Among 15 crystals that contain sulfur, we search for one with a density of 5.607 g/cm³, within 0.100 g/cm³. Candidates are calculated one at a time with PET-MAD-S 1.6+D3(BJ) in UPET.

The mean atomic mass of each candidate is already known:

<table>
<tr><th>candidate</th><th>mean atomic mass (u)</th></tr>
<tr><td>Cd2Hg2SeS3 (Pmm2)</td><td>100</td></tr>
<tr><td>Sb4Te2SeS3 (Pm)</td><td>92</td></tr>
<tr><td>SiSeS (Ima2)</td><td>46</td></tr>
<tr><td>Ga4Se3S (P-6m2)</td><td>68</td></tr>
<tr><td>Cd5PbSe3S3 (Cm)</td><td>92</td></tr>
<tr><td>ZrSn3Se7S (Cm)</td><td>86</td></tr>
<tr><td>Sb2TeSI2 (Pmn2_1)</td><td>109</td></tr>
<tr><td>CdHgTeS (R3m)</td><td>118</td></tr>
<tr><td>Sr2SO (R-3m)</td><td>56</td></tr>
<tr><td>HfS2 (P2_1/m)</td><td>81</td></tr>
<tr><td>BeCdSeS (R3m)</td><td>58</td></tr>
<tr><td>H10C14SNO (P2_1/c)</td><td>9</td></tr>
<tr><td>ZnIn2S4 (P6_3mc)</td><td>60</td></tr>
<tr><td>SbAsS3 (Pmn2_1)</td><td>59</td></tr>
<tr><td>Zn3Cd2SeS4 (R3m)</td><td>63</td></tr>
</table>

Earlier results for crystals that contain sulfur show that those with a higher mean atomic mass mostly have a higher density, which guides the choice.

The density of CdHgTeS, the first candidate, comes out as 6.588 g/cm³.

Since the value exceeds the target, Cd2Hg2SeS3 follows, with a lower mean atomic mass (100 u) and a result of 6.353 g/cm³.

Linear estimation from the last two results suggests a mean atomic mass near 43 u. Among the remaining crystals, SiSeS with 46 u is closest and gives 2.918 g/cm³.

A straight line through the last two points meets the target at a mean atomic mass of about 88 u, so ZrSn3Se7S (86 u) is next. It gives 5.558 g/cm³.

This crystal satisfies the target within tolerance and is the one sought.